Sought: the biaxial strain in the (0001) plane that gives Al3Pt2 (P-3m1) a density of 9.923 g/cm³ ± 0.010 g/cm³. Method: MACE-MPA-0. Program: MACE 0.3.16. Calculations are available only at -2.4, -1.6, -0.8 and 0 %.

The search begins at -0.8 % with a result of 9.769 g/cm³. The result is too low. The next setting, -1.6 %, was taken on the side indicated by the fact that stretching a crystal usually lowers its density. It gave 9.851 g/cm³. A straight line through the last two runs reaches the target at about -2.30 %. The nearest available setting is -2.4 %, which gives 9.927 g/cm³. This is within the tolerance of the target, and the search ends.